Using PBEsol+DMFT in w2dynamics, we calculate the maximum lasting d-shell moment of candidates from a set of 9 crystals that contain silver, one at a time, until one lies within 0.10 μB of 4.20 μB. Structure relaxation was done beforehand, using PBEsol. DMFT describes the paramagnet at 600 K.

We start from the maximum instantaneous d-shell moment of each candidate, which earlier calculations provide. The table shows the values.

```
candidate          max. instantaneous moment of a d shell (μB)
MnIn2AgSeS3 (Cm)                                         4.193
AgRu (P4/mmm)                                            1.643
NiAg (P4/mmm)                                            0.997
Ti3Co4Ag (C2/m)                                          1.618
VAg2 (Immm)                                              3.078
AgPd3 (Cmmm)                                             0.687
TiAl5AgW2 (Fmm2)                                         1.646
Ti2NbCo4Ag (P2/m)                                        1.746
CoAg (P4/mmm)                                            1.868
```

For crystals that contain silver, earlier results suggest that the maximum instantaneous d-shell moment and the maximum lasting d-shell moment rise together: a larger maximum instantaneous d-shell moment mostly means a larger maximum lasting d-shell moment. The choice of candidate follows this rule. First we calculate Ti3Co4Ag and get 0.24 μB. Too low. We pick MnIn2AgSeS3, whose maximum instantaneous d-shell moment is larger at 4.193 μB, and obtain 4.13 μB. This is the crystal we were looking for, so the search stops here.